The task is to find the biaxial strain in the (001) plane giving ScN (rock salt) a minimum direct gap of 1.926 eV, to within 0.007 eV. Runs are done with HSE06 in VASP 6.6.1. Structures come from an earlier relaxation with PBE. Runs are possible only at -2.25, -1.5, -0.75 and 0 %.

Starting at 0 % gives 2.013 eV. Result of the first run: too high, at the end of the range of settings. The search therefore continues on the one remaining side, with -1.5 %, which gives 1.928 eV. This is close enough to the target, and the search ends after two runs.